# Selecting a crystal from the films with (010) faces that contain nitrogen by its ionisation energy

The aim was to identify, among 11 films with (010) faces that contain nitrogen, a crystal whose ionisation energy is 5.777 eV to within 0.070 eV, with each candidate calculated in turn by PBEsol in VASP. From earlier calculations, the mean nearest-neighbour distance is available for all candidates. These values are listed below.

```
candidate	crystal structure	film	mean nearest-neighbour distance (Å)
Sr2CN2Cl2(010)	C2/m	6.3 Å	2.0674
K4C4S3N4O(010)	–	13 Å, O at the surface	1.6963
GaInN2(010)	Cm	6.7 Å	1.9441
Sc4AlInN6(010)	C2/m	14.1 Å	2.1092
InAlN2(010)	Pna2_1	16.6 Å	1.9332
GaIn3N4(010)	Cm	3.4 Å	1.9453
AlB3P2N2(010)	Cm	7.6 Å	1.6700
Ga3AlN4(010)	Cm	7.9 Å	1.8742
SiGeN2O(010)	Cc	11.3 Å	1.6890
Na2LiN3O6(010)	Imm2	15.4 Å	1.5307
Sc2InN3(010)	Immm	9.1 Å	2.2141
```

For films with (010) faces that contain nitrogen, earlier results indicate that the ionisation energy is mostly lower where the mean nearest-neighbour distance is larger. We use this to guide the choice. We began with GaInN2(010), whose ionisation energy comes out as 5.552 eV. The value lies below the target, and the next candidate, Ga3AlN4(010), has a smaller mean nearest-neighbour distance of 1.8742 Å. It yields 5.821 eV. The search therefore ends with this crystal, which is the one that was sought.